We want the mean nearest-neighbour distance of CsRbCu2O4 (Amm2) to be 2.0548 Å, within 0.0009 Å. The question is which thickness of a film with (010) faces gives this. Calculations with PBEsol in VASP answer it. Only the following settings can be computed: 5.1, 7.6, 10.2 and 12.7 Å.

First, a run at 12.7 Å. This gives 2.0645 Å. The first run used a setting at one end of the range, and its value is too high. Only settings on one side remain. The next run uses 7.6 Å. It gives 2.0549 Å. This is within the tolerance, so the search ends.